## A search of crystals of space group F-43m for a prescribed formation energy

The target is a formation energy of −0.543 eV/atom, with a tolerance of 0.100 eV/atom, and the candidates are 11 crystals of space group F-43m. Their formation energy is calculated individually with PBEsol in VASP.

The mean nearest-neighbour distance of each candidate is known from earlier calculations and is listed in the following table.

<table>
<tr><th>candidate</th><th>mean nearest-neighbour distance (Å)</th></tr>
<tr><td>BaSrZrSnO6</td><td>2.23</td></tr>
<tr><td>TiAlCo4</td><td>2.42</td></tr>
<tr><td>MgMn2Co</td><td>2.57</td></tr>
<tr><td>MnCoRuSi</td><td>2.48</td></tr>
<tr><td>LaGdPt4</td><td>2.87</td></tr>
<tr><td>BaHfMnWO6</td><td>2.12</td></tr>
<tr><td>BeWO4</td><td>1.64</td></tr>
<tr><td>LuYMgOs</td><td>2.99</td></tr>
<tr><td>TbLuMn4</td><td>2.63</td></tr>
<tr><td>CaLaTiAlO6</td><td>2.04</td></tr>
<tr><td>CsRbInAgCl6</td><td>2.76</td></tr>
</table>

Earlier results for crystals of space group F-43m show that those with a larger mean nearest-neighbour distance mostly have a higher formation energy. This guides the choice of the next candidate.

The first calculation, for TbLuMn4, yields a formation energy of 0.029 eV/atom. The result exceeds the target. The next candidate is therefore TiAlCo4, whose mean nearest-neighbour distance is smaller at 2.42 Å. Its result is −0.340 eV/atom. Joining the two most recent results by a straight line indicates a mean nearest-neighbour distance of about 2.30 Å. Among those left, BaSrZrSnO6 (2.23 Å) lies nearest and gives −2.869 eV/atom. The three runs made did not yield the wanted crystal. Its mean nearest-neighbour distance is expected to lie between 2.23 Å and 2.42 Å, an estimate based on the results so far and on the rule that directed the search. Every untried candidate lies outside this interval. The closest value obtained was −0.340 eV/atom, for TiAlCo4.